## Biaxial strain in the (001) plane and the density of PtIrSi2 (Pmn2_1)

This section asks one question. What biaxial strain in the (001) plane gives PtIrSi2 (Pmn2_1) a density of 12.572 g/cm³, within 0.030 g/cm³? Runs with LDA in VASP settle it. Only the settings -2, -1, 0, +1 and +2 % are available for runs.

First, a run at 0 %. It gives 12.834 g/cm³.

A value that is too high calls for a change of setting. Since stretching a crystal usually lowers its density, the change went toward +1 %. This gave 12.693 g/cm³.

By a linear estimate from the last two runs, the target lies near +1.9 %. The closest setting is +2 %. Its result is 12.555 g/cm³.

The value falls within the tolerance. The search took three runs in all.